Finding the biaxial strain in the (0001) plane that gives ScAlN2 (P3m1) the wanted band gap

At which biaxial strain in the (0001) plane does ScAlN2 (P3m1) have a band gap of 3.13 eV? We accept a deviation of 0.02 eV. The calculations use TPSS in VASP 6.6.1. We did not relax the structures with the same method. The relaxation was done before, with PBEsol. You can run the calculation at 0, +0.8, +1.6 and +2.4 %, but at no other setting.

First we calculate at 0 %. This gives 3.33 eV.

The first run used the setting at one end of the range, and its value is too high. Only settings on one side are left. The next run uses +1.6 %. It gives 3.12 eV.

This lies within the tolerance. The search took two runs.